Using PBE in VASP, we search for the pressure that gives LiNbO3 (R-3c) a lattice parameter a of 5.17 Å, within 0.01 Å. The choice is limited to 0, 5, 10 and 20 GPa, because runs were possible only at these settings.

A first run at 20 GPa results in 5.05 Å.

Up to this point the value was too low. It is known that pressure usually shortens the lattice parameters, so the search moved to 5 GPa and obtained 5.17 Å. The result lies close enough to 5.17 Å to count as a match, and the search stopped here.